The share of In replaced by Ga at which the mean nearest-neighbour distance of In6Te2Se3S (single layer) reaches 2.474 Å, within 0.004 Å, was determined from PBEsol calculations performed with GPAW 26.7.0. Runs can be performed only at the settings 0, 16.7, 66.7, 83.3 and 100 %, and no intermediate values are accessible.

A value of 2.632 Å resulted from the initial run at 0 %. The first run sat at the edge of the available settings and exceeded the target. The search therefore moved inward to 66.7 %, where the result was 2.483 Å. As the target had not yet been reached, the setting was moved further to 83.3 %, where 2.473 Å was obtained. The deviation from the target of 2.474 Å is smaller than the tolerance, and the search was stopped at this point. Exactly 2.474 Å would be reached at approximately 81.6 %, as estimated by interpolation between the runs.

The table below gives all of the preceding runs, arranged in the order of their execution.

| share replaced (%) | mean nearest-neighbour distance (Å) |
|---|---|
| 0 | 2.632 |
| 66.7 | 2.483 |
| 83.3 | 2.473 |